Which of 11 crystals that contain niobium has a formation energy of -1.2430 eV/atom (tolerance 0.1000 eV/atom)? Candidates are evaluated sequentially with PBEsol in GPAW.

The candidates and their known mean atomic mass:

| candidate | structure | mean atomic mass (u) |
|---|---|---|
| NbN | P6_3/mmc | 53.5 |
| TaNbMoSi6 | P222_1 | 59.8 |
| Ta4Nb2C3N3 | P-62m | 82.3 |
| NbRuW2O8 | Cmmm | 57.5 |
| Zr2NbO6 | Immm | 41.3 |
| Nb3Co3Si2GeSn | Pm | 70.3 |
| KScNb2O6 | I-42m | 36.6 |
| Sr2NbSnO6 | P4/mmm | 48.3 |
| NbWMo2 | Cmmm | 117.2 |
| TaNbV2Si4 | Pmmm | 61.0 |
| YNbO4 | C2/c | 41.0 |

Earlier results for crystals that contain niobium show that a higher mean atomic mass mostly accompanies a higher formation energy. This trend guides the choice of candidates. Initial candidate: Nb3Co3Si2GeSn, with -0.3397 eV/atom. The next candidate, NbN, has a lower mean atomic mass of 53.5 u, chosen because the last result was too high. Its result is -1.1782 eV/atom. With this result, the crystal matching the target of -1.2430 eV/atom is found.